Which of 10 films that contain nitrogen has an ionisation energy of 6.423 eV, within 0.100 eV? We answer this by calculating candidates one by one with PBEsol in Quantum ESPRESSO. We begin from the band gap of each candidate, known from earlier calculations and shown in the table below.

```
candidate      crystal structure                    film  band gap (eV)
YSc3InN5(010)               Imm2                   4.6 Å           1.01
SrSiN2(010)               P2_1/c                  10.9 Å           2.09
SiGeN2O(010)                  Cc                  11.3 Å           2.47
ScAlN2(10-10)               R-3m                   5.3 Å           0.44
Ca3AsN(001)                 Pnma                  10.0 Å           0.46
Y2ScInN4(110)               P4mm                   7.1 Å           1.03
Ga5B2N7(110)                   –  11 Å, B at the surface           1.31
Sr3AlN3(0001)             P6_3/m                  13.3 Å           0.57
GaAlN2(100)                P-4m2                   4.7 Å           1.37
AlGaInN3(001)               P2_1                  14.7 Å           1.60
```

The choice is guided by a trend seen in earlier results for films that contain nitrogen: a larger band gap mostly comes with a higher ionisation energy.

A first calculation for Y2ScInN4(110) yields an ionisation energy of 3.550 eV.

This is too low, so we turn to a crystal with a larger band gap: SiGeN2O(010), with 2.47 eV. It gives 6.642 eV.

Following a straight line through the previous two results leads to a band gap of about 2.37 eV, so the next candidate is SrSiN2(010), at 2.09 eV. It gives 3.679 eV.

A search of this kind can end without a result, and this one did. The rule that steered the search, together with the values already obtained, places the wanted band gap between 2.09 eV and 2.47 eV. None of the remaining candidates lies in that interval, and the closest result, 6.642 eV, belonged to SiGeN2O(010).